Problem: which of the 13 crystals of space group P6_3/mmc has a band gap of 2.020 eV, to within 0.200 eV? The band gap is calculated with HSEsol in VASP 6.6.1, one candidate at a time. The geometries used here come from relaxations with PBEsol. The mean atomic mass, already known for each candidate, is listed below.

\begin{tabular}{lr}
\hline
candidate & mean atomic mass (u) \\
\hline
C & 12.0 \\
Li3P & 12.9 \\
Ge & 72.6 \\
CsHfBr3 & 110.2 \\
GaCuO2 & 41.3 \\
LiNbO2 & 33.0 \\
SrAuSb & 135.5 \\
CaAuAs & 104.0 \\
GaAgO2 & 52.4 \\
BaAuSb & 152.0 \\
Ba3CaNb2O9 & 52.1 \\
CaHgAs & 105.2 \\
GeO2 & 34.9 \\
\hline
\end{tabular}

Among crystals of space group P6_3/mmc, a higher mean atomic mass has mostly gone with a smaller band gap in earlier results, and we use this to choose.

We begin with CaHgAs, which gives 0.000 eV. Too low. We therefore take GaAgO2, whose mean atomic mass is lower (52.4 u), and obtain 2.057 eV. That is close enough to the target, so this crystal is the answer.